### Which crystal to pick among crystals of space group Pmc2_1 that contain sulfur for a target minimum direct gap

We looked for a crystal among 9 crystals of space group Pmc2_1 that contain sulfur whose minimum direct gap is 3.0 eV, within 0.1 eV, calculating one candidate at a time using PBEsol in VASP. The mean nearest-neighbour distance of each candidate is known from earlier calculations and listed below.

```
candidate  mean nearest-neighbour distance (Å)
Zn2SeS                                  2.3517
ZnCdSeS                                 2.4181
ZnBeS2                                  2.1546
LiHS                                    1.7256
GePbSeS                                 2.5324
AgHS                                    1.7319
Cd2SeS                                  2.5546
KHS                                     1.9541
NaHS                                    1.8361
```

Earlier results for crystals of space group Pmc2_1 that contain sulfur show that those with a larger mean nearest-neighbour distance mostly have a smaller minimum direct gap. This guides the choice of the next candidate.

The first candidate is Zn2SeS, whose minimum direct gap comes out at 1.6 eV. The value falls short, which points to a crystal with a smaller mean nearest-neighbour distance. Next is KHS (1.9541 Å), giving 3.0 eV. At 3.0 eV, the KHS result meets the target, and two runs were needed in all.